# Finding the biaxial strain in the (110) plane that sets the maximum atomic spin moment of MnCo7 (P4/mmm)

The goal is a maximum atomic spin moment of 3.003 μB for MnCo7 (P4/mmm), within 0.009 μB. We vary the biaxial strain in the (110) plane and calculate with PBE in VASP. Calculations are available only at -2, -1, 0, +1 and +2 %.

A first run at +1 % yields 3.044 μB.

This is too high. One run does not show which way to go. A second run at −1 % gives 2.963 μB.

A linear estimate from the last two runs gives about 0.0 %. We run at 0 %, the closest setting, and obtain 3.007 μB.

The tolerance is met, and the search ends here.